Zn2CdTeS2 (P3m1): mean nearest-neighbour distance controlled by biaxial strain in the (11-20) plane

For Zn2CdTeS2 (P3m1), the biaxial strain in the (11-20) plane is sought at which the mean nearest-neighbour distance comes to 2.4572 Å (within 0.0010 Å). The runs use Stillinger-Weber in LAMMPS. The accessible settings are limited to -1, -0.5, 0, +0.5 and +1 %.

A first run at 0 % yields 2.4487 Å. So far the value is too low, and stretching a crystal usually moves its atoms apart. Hence the next run uses +0.5 %. Result: 2.4528 Å. Drawing a straight line through the last two results puts the target near +1.04 %. The run at +1 %, the nearest setting, gives 2.4573 Å. This lies within the tolerance of the target, so no further run is needed. Total: three runs.